On the thickness of a film with (11-20) faces required for a chosen band gap in Cd2Hg2Te3Se (P3m1)

For Cd2Hg2Te3Se (P3m1), the band gap is to be brought to 1.33 eV, within 0.05 eV, by varying the thickness of a film with (11-20) faces. Calculations with PBEsol in VASP 6.6.1 supply the values. The accessible settings are limited to 4.5, 6.8, 9.1 and 11.3 Å.

Run one is made at 4.5 Å and gives 1.79 eV.

A value too high at the extreme setting leaves settings on one side only. Of these, 6.8 Å comes next. Its result is 1.33 eV.

This is within the tolerance, and the search ends.